Searching films with (11-20) faces for a given surface energy

Among 12 films with (11-20) faces, which one has a surface energy of 0.612 J/m², within 0.050 J/m²? I find out with PBEsol calculations in VASP 6.6.1, one crystal at a time. Here is the mean nearest-neighbour distance of each candidate, as known from previous calculations.

| candidate | crystal structure | film | mean nearest-neighbour distance (Å) |
|---|---|---|---|
| Cd5SeS4(11-20) | R3m | 8.3 Å | 2.4862 |
| AlGaIn3P5(11-20) | R3m | 6.1 Å | 2.4138 |
| Cd2TeSe(11-20) | P3m1 | 4.4 Å | 2.6140 |
| Al4NiHg(11-20) | R-3m | 8.3 Å | 2.4170 |
| CoAg(11-20) | R-3m | 8.0 Å | 2.4681 |
| KTiSe2(11-20) | R3m | 3.7 Å | 2.7020 |
| ZnCuSe2(11-20) | R3m | 7.8 Å | 2.3292 |
| NaTaN2(11-20) | R-3m | 9.3 Å | 2.0860 |
| GaInAs2(11-20) | R3m | 6.2 Å | 2.4931 |
| MnCdTe2(11-20) | P3m1 | 4.5 Å | 2.6723 |
| SrCeO3(11-20) | P3m1 | 3.8 Å | 2.1457 |
| AlAs(11-20) | NiAs type | 7.5 Å | 2.5827 |

In earlier results for films with (11-20) faces, the mean nearest-neighbour distance and the surface energy mostly move in opposite directions: a larger mean nearest-neighbour distance usually means a lower surface energy. I let this guide the search.

1. For Al4NiHg(11-20), the first candidate, I get a surface energy of 1.291 J/m².
2. The result is above the target. I therefore choose KTiSe2(11-20), with a larger mean nearest-neighbour distance of 2.7020 Å, and get 0.239 J/m².
3. From a linear estimate through the last two results, I expect the target near a mean nearest-neighbour distance of 2.6009 Å. The closest remaining candidate is Cd2TeSe(11-20), at 2.6140 Å. It yields 0.226 J/m².
4. Against the rule of thumb, Cd2TeSe(11-20) takes me further from the target. The mean nearest-neighbour distance alone does not decide the result, and I go on. I need a higher value, so I go to a crystal with a smaller mean nearest-neighbour distance. For CoAg(11-20), with 2.4681 Å, I get 1.371 J/m².
5. The last two results, joined by a straight line, point to a mean nearest-neighbour distance of about 2.5648 Å. I pick AlAs(11-20), the nearest remaining candidate with 2.5827 Å, which gives 0.620 J/m².

That fits 0.612 J/m² within the tolerance, and the search ends after five runs.